**Searching crystals of two elements for a target maximum atomic spin moment**

Among 11 crystals of two elements, we want one whose maximum atomic spin moment is 0.990 μB, within 0.090 μB. The maximum atomic spin moment is calculated for each candidate in turn, with revPBE in GPAW 26.7.0.

From earlier calculations, the candidates have the following values of mean nearest-neighbour distance:

| candidate | structure | mean nearest-neighbour distance (Å) |
|---|---|---|
| FePt3 | Cu3Au type | 2.778 |
| VFe | CsCl type | 2.520 |
| VPt3 | Cu3Au type | 2.783 |
| FeCo | CsCl type | 2.486 |
| Fe3Pt | Cu3Au type | 2.667 |
| AlFe | CsCl type | 2.510 |
| AlCo | WC type | 2.490 |
| VO2 | fluorite | 2.075 |
| CoSi | CsCl type | 2.430 |
| GaFe3 | Cu3Au type | 2.612 |
| Al2Co | CdI2 type | 2.478 |

Earlier results for crystals of two elements show that a larger mean nearest-neighbour distance mostly goes with a larger maximum atomic spin moment. We use that to guide the choice.

For the first candidate, FePt3, the maximum atomic spin moment is 3.252 μB. That is too high, so we move to a crystal with a smaller mean nearest-neighbour distance: Al2Co, at 2.478 Å. It gives 0.689 μB. A linear estimate from the last two points lands at about 2.513 Å for mean nearest-neighbour distance. The closest remaining candidate is AlFe (2.510 Å), which gives 0.758 μB. Since the value is too low, we try VFe, which has a larger mean nearest-neighbour distance of 2.520 Å. Result: 1.366 μB. Summary of where the search ended: after four runs, the results and the guiding rule point to a mean nearest-neighbour distance between 2.510 Å and 2.520 Å. None of the candidates we have not yet tried sits in that window. For reference, the nearest value we found was 0.758 μB, for AlFe.